# Worked exercise: finding the pressure that gives Si4Ge5Pb2C (P3m1) a chosen mean nearest-neighbour distance

Our target is a mean nearest-neighbour distance of 2.3615 Å for Si4Ge5Pb2C (P3m1), with a tolerance of 0.0020 Å. The quantity to vary is the pressure. Calculations are done with r2SCAN+rVV10 in the unnamed plane-wave code. The calculations are limited to the settings 0, 1.5, 3, 4.5 and 6 GPa.

At 0 GPa, the calculation gives 2.3733 Å. The value so far is too high. We know that pressure usually brings the atoms closer together. This tells us which side to search. The next setting is 1.5 GPa, and it gives 2.3621 Å. That is close enough to 2.3615 Å. No further run is needed.